A search over pressure for a chosen lattice parameter a of VMoSi3Ge (Amm2)

The aim was to find the pressure at which the lattice parameter a of VMoSi3Ge (Amm2) reached 4.472 Å, within 0.002 Å. This was done with PBEsol calculations in VASP 6.6.1. Only the settings 0, 1.5, 3 and 4.5 GPa were available for the runs.

Starting at 1.5 GPa, the first result was 4.494 Å.

Because pressure usually shortens the lattice parameters, and the value obtained so far was too high, the appropriate next setting was 3 GPa. It gave 4.483 Å.

A straight line through the last two runs reached the target at about 4.5 GPa. The nearest available setting was 4.5 GPa, which gave 4.471 Å.

Since this fell within the tolerance, the search stopped after three runs.

The runs were recorded as follows, listed in the order of execution.

| pressure (GPa) | a (Å) |
|---|---|
| 1.5 | 4.494 |
| 3 | 4.483 |
| 4.5 | 4.471 |